Aim of this series: pick out, from 9 crystals of space group P4/nmm, a crystal with a product of resistivity and mean free path of 4.50 ×10⁻¹⁶ Ω m² within 0.30 ×10⁻¹⁶ Ω m², calculating one candidate at a time with PBE in VASP.

Known from previous calculations, the volume per atom of the candidates was as follows.

```
candidate  volume per atom (Å³)
HfCd                     21.814
TiCd                     19.228
AgMo                     17.125
NiPdGe                   13.912
NiPd                     13.209
TiCu                     14.449
ZrCd                     22.218
ZrS                      18.006
NiTc                     12.673
```

The next candidate was chosen using earlier results for crystals of space group P4/nmm, in which a larger volume per atom mostly came with a larger product of resistivity and mean free path. A first calculation on TiCd gave a product of resistivity and mean free path of 15.07 ×10⁻¹⁶ Ω m². Above target, so the search went to NiPdGe, whose volume per atom of 13.912 Å³ is smaller. Result: 28.44 ×10⁻¹⁶ Ω m². Against the rule of thumb, the value for NiPdGe moved further from the target. So the volume per atom was not the only factor, and the search continued. To bring the value down toward the target, a smaller volume per atom was tried: NiTc, at 12.673 Å³, which gave 4.57 ×10⁻¹⁶ Ω m². Its result lay within the tolerance, so this was the crystal looked for. The search ended after three runs.